Finding the strain along [110] under uniaxial stress that gives Ba3SrTe4 (Pm-3m) its target volume per atom

We want the strain along [110] under uniaxial stress at which the volume per atom of Ba3SrTe4 (Pm-3m) comes to 40.37 Å³, give or take 0.03 Å³, and we are finding it with PBEsol in the unnamed code. For now, the set of settings we can run is limited to -2, -1, 0, +1 and +2 %.

Starting from +2 %, we get 40.81 Å³. So far the result is too high. Since stretching a crystal usually gives it more volume, we moved to +1 % next, and that gave 40.66 Å³. A linear estimate from the last two runs points to about -0.9 %. The nearest available setting is -1 %, and it gives 40.36 Å³. This is close enough to the target of 40.37 Å³, and we stop after three runs.